# Finding the share of As replaced by P that gives GaInAs2 (Amm2) its target lattice parameter a

At which share of As replaced by P does the lattice parameter a of GaInAs2 (Amm2) hit 4.004 Å, within 0.008 Å? We find out by running r2SCAN calculations in the unnamed plane-wave code. Keep in mind that the calculations can only be done at 0, 12.5, 62.5, 87.5 and 100 %.

First up is 87.5 %, giving 4.027 Å. Too high so far. One run is not enough to know which way to go, so a second one at 100 % follows, giving 4.006 Å. Close enough to the target of 4.004 Å, so we are done after two runs.